### Tuning the maximum zone-centre phonon frequency without LO shift of Y2PF3 (Cmmm) by pressure

We search for the pressure that brings the maximum zone-centre phonon frequency without LO shift of Y2PF3 (Cmmm) to 528.8 cm⁻¹. The tolerance is 3.0 cm⁻¹. All runs use PET-MAD-S 1.6 in UPET 0.3.1. Calculations can be done for 0, 2, 4 and 6 GPa and for no other setting.

First run: at 0 GPa, the value is 506.3 cm⁻¹. The first run sat at the edge of the available settings. Its value came out too low. All remaining candidates lie on one side, and 2 GPa is next. It yields 530.2 cm⁻¹. This result meets the target. The search stops after two runs. By interpolation, the value would be exactly 528.8 cm⁻¹ at about 1.88 GPa.